We search for the biaxial strain in the (0001) plane at which the mean nearest-neighbour distance of W4TeSe7 (P3m1) reaches 2.553 Å within 0.001 Å, computing each run with PBE+D3(BJ) in VASP. Runs are possible only at 0, +1, +2 and +3 %, and the search therefore stays within this set.

The first run, at +2 %, gives 2.566 Å.

So far the value is too high. We know that stretching a crystal usually moves its atoms apart. The next run therefore uses +1 % and returns 2.559 Å.

Drawing a straight line through the last two results, we expect the target at about +0.1 %. The run at 0 %, the nearest setting, yields 2.553 Å.

The value falls within the tolerance. We stop the search.